The aim was to find the share of Pb replaced by Sn at which the density of Pb3O4 (P4_2/mbc) reached 6.6 g/cm³, within 0.1 g/cm³. Calculations with PBEsol in the unnamed plane-wave code were used to answer this. The workflow allowed runs at 0, 16.7, 66.7, 75 and 100 % and at no other settings.

At 100 %, the first run gave 6.0 g/cm³. A value that was too low came from the first run, which had used the setting at the end of the range. The search therefore continued with 66.7 % on the only side left, and this run gave 6.8 g/cm³. The last two runs, joined by a straight line, pointed to about 75.0 %. At 75 %, the closest available setting, the result was 6.6 g/cm³. This was within the tolerance of the target, and the search ended after three runs.